We look for the share of Zn replaced by Mg that brings the band gap of Zn3CdO4 (Amm2) to 1.679 eV within 0.070 eV, calculating with PBEsol in VASP. Calculations are available only at the following settings: 0, 33.3, 66.7 and 100 %.

We begin at 66.7 %, which yields 1.452 eV.

The result falls short of the target. With only one run the direction is unclear, so 33.3 % is tried as a second point and gives 0.662 eV.

Since the step led away from the target, the direction is reversed and 100 % is tried. It yields 1.713 eV.

The result lies close enough to the target of 1.679 eV, and the search stops after three runs.